The aim is to find which of 10 crystals that contain neodymium has a density of states near the Fermi level of 2.354 states/eV per atom, within 0.060 states/eV per atom. The density of states near the Fermi level is calculated for one candidate at a time with PBE in VASP. Earlier calculations provide the mean nearest-neighbour distance for all candidates, as listed below.

```
candidate	structure	mean nearest-neighbour distance (Å)
NdAuIrSi3	P-6m2	2.66
LiNd2AgBi4	P-4m2	3.12
NdSn2Pb	P4/mmm	3.41
NdTe	rock salt	3.22
NdFeAuSi3	P-6m2	2.58
LaNd	R-3m	3.68
NdFeO3	cubic perovskite	2.07
NdNiAuSi3	P-6m2	2.60
NdPt5	P6/mmm	2.78
Ca2NdIn	Heusler	3.49
```

Earlier results for crystals that contain neodymium show that those with a larger mean nearest-neighbour distance mostly have a higher density of states near the Fermi level. This was used to guide the choice. The first calculation is for NdFeAuSi3 and gives 1.347 states/eV per atom. The value is below the target, and NdSn2Pb, with a larger mean nearest-neighbour distance of 3.41 Å, is tried next. It gives 1.748 states/eV per atom. Since the value is too low, the next candidate should have a larger mean nearest-neighbour distance. LaNd (3.68 Å) is chosen and gives 2.744 states/eV per atom. From the last two results, a linear estimate gives roughly 3.57 Å for the mean nearest-neighbour distance. The candidate left that comes nearest is Ca2NdIn (3.49 Å). It gives 2.358 states/eV per atom. This crystal is therefore the one that was looked for.